The question is which of these 14 crystals that contain tantalum has an effective electron mass of 2.99 mₑ, within 0.10 mₑ. The effective electron mass is calculated with PBE in VASP 6.6.1, one candidate at a time. The minimum direct gap of each candidate is already known from earlier calculations:

| candidate | minimum direct gap (eV) |
|---|---|
| YTaPb2O6 (Amm2) | 3.2 |
| LiTaN2 (R-3m) | 1.9 |
| LiTaO3 (R-3) | 4.4 |
| Ba2ScTaO6 (Fm-3m) | 3.0 |
| Ta3VO10 (Pmm2) | 1.6 |
| Ta3SbO10 (Pmm2) | 1.5 |
| TaSbO5 (Cmmm) | 0.2 |
| TaHO2 (P4/mmm) | 1.5 |
| Li2MgTa2O7 (I4/mmm) | 2.7 |
| LaScTa2O8 (C2) | 3.7 |
| TaNbAl2O8 (I-4) | 3.1 |
| Li2TaNbO6 (P4/m) | 2.4 |
| K2TaSbO6 (Fm-3m) | 2.3 |
| Ba2TaPS6 (R-3) | 0.7 |

For crystals that contain tantalum, earlier results link a larger minimum direct gap to a larger effective electron mass in most cases. This is used to pick the next candidate.

The first candidate is Ta3SbO10, with an effective electron mass of 0.60 mₑ. Since the value falls short, a candidate with a larger minimum direct gap comes next. That is LiTaO3 (4.4 eV), which gives 2.94 mₑ. That matches the target within the tolerance, so the search stops with this crystal.